The question is at which strain along the line at right angles to a shortest lattice vector under uniaxial stress the electron affinity of Sb2S2O (single layer) reaches 3.461 eV, within 0.004 eV. I answered it with PBEsol calculations in Quantum ESPRESSO 7.5. I can only run it at 0, +1.2, +2.4 and +4.8 %.

At 0 %, the first result is 3.511 eV.
My first run sat at the very end of the available settings. Its value came out too high. So the search can only move in one direction. I ran +2.4 % next. The result is 3.464 eV.
This is close enough to 3.461 eV. The search ends after two runs.